This memo tracks a search: for ScAlIn2O6 (R3), what pressure brings the band gap to 5.036 eV within 0.020 eV? Each run uses HSE06 in VASP 6.6.1. The geometries were taken as relaxed with PBEsol, a different method from the one used for these results. For this study, runs are limited to 0, 5, 10 and 15 GPa, with nothing in between.

The first run, at 10 GPa, gives 4.901 eV. Too low so far. One run is not enough to know which way to go, so a second one at 15 GPa follows, giving 5.033 eV. The search ends here, since this is within the tolerance. Total: two runs.